This workflow searches 8 crystals that contain boron for one whose density equals 4.162 g/cm³ to within 0.100 g/cm³, calculating candidates one after another with vdW-DF3-opt1 in Quantum ESPRESSO 7.5. For all candidates the mean atomic mass is known in advance, as the following table shows.

```
candidate,mean atomic mass (u)
AlB2SbP2 (P3m1),39
B2AsP (Cm),32
BN (P6_3/mmc),12
InB2SbP2 (P3m1),53
LiAgB2S4 (I-4),33
GaB2SbP2 (P3m1),46
BN (Fmm2),12
BAs (wurtzite),43
```

For crystals that contain boron, a higher mean atomic mass has mostly been found together with a higher density in earlier results. The search uses this to decide which candidate to calculate next.

1. The search starts with BAs, and the calculation gives 5.167 g/cm³.
2. With the last result too high, B2AsP is chosen next for its lower mean atomic mass of 32 u. Its calculation gives 4.176 g/cm³.

With this value the crystal meets the requirement, and no further candidates need to be calculated.